The density of Pb5Te3Se2 (C2/m) should reach 7.76 g/cm³ within 0.01 g/cm³. The biaxial strain in the (001) plane is varied to find the point. Method: MACE-MPA-0, program: MACE. Calculations can be done for -1, -0.5, 0, +0.5 and +1 % and for no other settings.

Run 1, at 0 %: 7.84 g/cm³. Stretching a crystal usually lowers its density. The value so far is too high. So +1 % is tried next. It gives 7.74 g/cm³. The results at 0 % and +1 % lie on either side of the target. +0.5 % sits between them and gives 7.79 g/cm³. The target of 7.76 g/cm³ is not met by any setting. It lies between the results for +0.5 % and +1 %. Both miss the tolerance. +1 % gives the closest value, 7.74 g/cm³. Interpolation suggests about +0.80 %.